This search seeks the biaxial strain in its plane for which ZrSnTe2Se2 (single layer) has a mean nearest-neighbour distance of 2.747 Å, with a tolerance of 0.001 Å. Each run is a PET-OMAD-S calculation performed in UPET 0.3.1. Within this study, a crystal can be evaluated at -1.2, 0, +1.2 and +2.4 % only.

The initial setting is 0 %. This gives 2.754 Å. So far the value is too high. It is known that stretching a crystal usually moves its atoms apart. The search therefore moves to −1.2 %, and the result is 2.747 Å. The result lies within the tolerance, so the search is concluded.